The task: find the isotropic strain at which TiC (rock salt) has a pressure of -18.4 GPa, to within 0.4 GPa. Each run is an r2SCAN calculation in the unnamed plane-wave code. Keep in mind that runs can be done at -2.38, -1.19, -0.8, +2.86, +3.02 and +5.97 % and nowhere in between.

A first run at +3.02 % gives -19.6 GPa.

The value is too low. Since compressing the lattice raises the pressure, the next setting to try is +2.86 %, which gives -18.7 GPa. That is close enough to the target of -18.4 GPa, and we are done after two runs.